The question addressed here is at which share of Si replaced by Se the lattice parameter c of SiO2 (rutile) comes to 2.79 Å within 0.01 Å. Calculations with SevenNet-0+D3(BJ) in SevenNet provide the answer. Calculations are available only at the settings 0, 6.25, 12.5 and 25 %.

The opening run is made at 0 % and gives 2.69 Å. The value from the first run, made at the end of the available range, is too low. The search accordingly moves to the settings that remain on one side, beginning with 6.25 %, which gives 2.72 Å.

A straight line through the last two runs reaches the target at about 20.8 %. The nearest available setting is 25 %, which gives 2.81 Å. The runs at 6.25 % and 25 % enclose the target. An intermediate setting, 12.5 %, gives 2.75 Å. The search concludes without success. The target of 2.79 Å lies between the values for the adjacent settings 12.5 % and 25 %, and both miss it by more than the tolerance. The closer value, 2.81 Å, belongs to 25 %. A linear estimate puts the required setting at about 20.8 %.